Among 16 crystals that contain phosphorus, the workflow seeks one with a static permittivity within 0.3 of 9.5, calculating the static permittivity with PBEsol in VASP for one candidate at a time.

The table lists the minimum direct gap for each candidate, taken from earlier calculations.

| candidate | structure | minimum direct gap (eV) |
|---|---|---|
| Al3AsP2 | I-4m2 | 1.744 |
| SiGeP2O | Cc | 1.244 |
| GaPO4 | P3_121 | 4.682 |
| Al6AsP5 | P-4m2 | 1.364 |
| GaP | zinc blende | 1.820 |
| Al3In2P5 | Imm2 | 1.529 |
| Al2Ga3InP6 | P-4m2 | 1.327 |
| LiPO3 | R-3c | 4.230 |
| AlP | zinc blende | 3.152 |
| Zn2AlPN4 | I-4 | 3.473 |
| GaPO4 | I-4 | 5.054 |
| Al4GaP5 | R3m | 2.097 |
| Al7GaP8 | Pm | 1.726 |
| CaMg2P2 | P-3m1 | 2.352 |
| Al4As3P | P-4m2 | 1.317 |
| SrCa2P2 | P-3m1 | 1.838 |

In earlier results on crystals that contain phosphorus, minimum direct gaps and static permittivities mostly move in opposite directions, a larger minimum direct gap going with a lower static permittivity. The search relies on this.

The search starts with Al4As3P, whose static permittivity comes out as 11.3. Too high. A candidate with a larger minimum direct gap is next, Al4GaP5 (2.097 eV), which gives 10.9. The last two results give a linear estimate of about 4.827 eV for the minimum direct gap, so GaPO4 (P3_121), at 4.682 eV, is next. It gives 5.9. From a straight line through the last two runs, the target lies near a minimum direct gap of 2.821 eV. AlP (3.152 eV) is nearest among the rest and gives 10.5. A straight line through the last two results puts the target at a minimum direct gap of about 3.485 eV. Of the remaining candidates, Zn2AlPN4 comes nearest (3.473 eV) and gives 9.7. The crystal therefore meets the target 9.5, which completes the search.